Our question is this: which strain along [11-20] under uniaxial stress brings the volume per atom of HfMoP2 (P-3m1) to 16.19 Å³, to within 0.01 Å³? To find out, we run calculations with PBE in VASP. One practical point before we go on: calculations can be done only at 0, +1.2, +2.4 and +3.6 %.

At 0 %, the first calculation gives 16.09 Å³. The value so far is too low. Since stretching a crystal usually gives it more volume, the next run uses +2.4 %, and it gives 16.28 Å³. With a straight line through the two latest results, we expect the target near +1.3 %. The nearest setting we have is +1.2 %, and there we get 16.19 Å³. This falls within the tolerance, so the search is finished.